This memo describes a search for the share of Mo replaced by Ta at which Mo (bcc) has a density of 11.93 g/cm³, within 0.30 g/cm³. Each run is a calculation with PBE in the unnamed code. Calculations can be run only at the following settings: 0, 25, 50, 75 and 100 %.

The search begins at 0 %. The result is 10.09 g/cm³.

The starting setting sat at the edge of what is available, and the value it produced is too low. That leaves only settings on one side. Running 25 % next gives 11.94 g/cm³.

This meets the tolerance, and no further runs are needed.

By interpolation between the runs, the setting for exactly 11.93 g/cm³ is about 24.9 %.